# Determination of the thickness of a film with (11-20) faces at which CdTe (wurtzite) attains a specified ionisation energy

At which thickness of a film with (11-20) faces does the ionisation energy of CdTe (wurtzite) come to 5.476 eV, to within 0.010 eV? This is answered here by PBEsol calculations using VASP 6.6.1. Runs are limited to the following settings: 4.6, 6.9, 9.2 and 11.5 Å.

At 9.2 Å, a value of 5.421 eV is obtained. This is too low. Since one run does not show which direction to take, a second run is made at 6.9 Å, giving 5.482 eV. The tolerance is met, and no further runs are needed. In all, two runs were made.